A target estimated Vickers hardness among crystals that contain boron

The target is an estimated Vickers hardness of 3.4 GPa, with a tolerance of 0.2 GPa, among 14 crystals that contain boron. Each candidate is calculated in turn with MACE-MPA-0 in MACE 0.3.16. Each candidate's formation energy comes from earlier calculations and is shown in the following table.

```
candidate	formation energy (eV/atom)
Al3BP3N (Amm2)	-0.5977
InB3P4 (P-43m)	0.0506
B3SbP2 (Imm2)	-0.0250
AlGaBP3 (P3m1)	-0.2145
Al2B2Sb3P (Fmm2)	0.1115
In4B2Sb3As3 (C2)	0.0848
InBP2 (P3m1)	0.1612
B6P5N (P31m)	-0.3297
In4BAsP4 (Imm2)	-0.0270
GaB3As4 (P3m1)	0.0721
AlBSbAs (Pm)	0.1240
AlGaBAs3 (C222_1)	-0.1431
AlGaBP3 (C222_1)	-0.3113
Al4B4As3P5 (P3m1)	-0.1499
```

Earlier results for crystals that contain boron show that those with a higher formation energy mostly have a lower estimated Vickers hardness. This guides the choice of candidates.

1. The first candidate is InB3P4, and its estimated Vickers hardness comes out as 6.5 GPa.
2. That is too high, so a crystal with a higher formation energy comes next: InBP2, with 0.1612 eV/atom. It gives 3.5 GPa.

With this result, the search has found its crystal.